### Memo: biaxial strain in the (001) plane needed to reach a target band gap for CsI (rock salt)

Question: at which biaxial strain in the (001) plane does the band gap of CsI (rock salt) reach 3.98 eV, within 0.01 eV? Calculations with PBEsol in GPAW are used to answer it. Only the following settings can be checked: -3, -1.5, 0, +1.5 and +3 %.

Run 1 was made at 0 % and gave 3.91 eV. That is too low, and one run does not show which way to go. A second run at +1.5 % gives 3.84 eV. Drawing a straight line through the last two results puts the target near -1.5 %. At -1.5 %, the nearest setting available, the result is 3.95 eV. On a linear estimate the target lies at about -2.3 %. Running at the nearest available setting, -3 %, yields 3.99 eV. This lies within tolerance of the target of 3.98 eV, and the search ends after four runs.

All runs described above are listed below in the order they were made.

```
strain (%)  band gap (eV)
0                    3.91
1.5                  3.84
-1.5                 3.95
-3                   3.99
```